**Biaxial strain in the (0001) plane required for a target density in CoRh (WC type)**

This record addresses the following question: at which biaxial strain in the (0001) plane does the density of CoRh (WC type) reach 10.783 g/cm³, within 0.040 g/cm³? The answer is determined by calculations with PET-OMat-S in UPET. Calculations are available only at the following settings: -2, -1, 0, +1 and +2 %.

Starting at +1 %, the value obtained is 10.411 g/cm³.

As stretching a crystal usually lowers its density, and the value obtained so far was too low, the search continued with -1 %. The result was 10.760 g/cm³. This value lies within the tolerance of the target, and the search stops after two runs.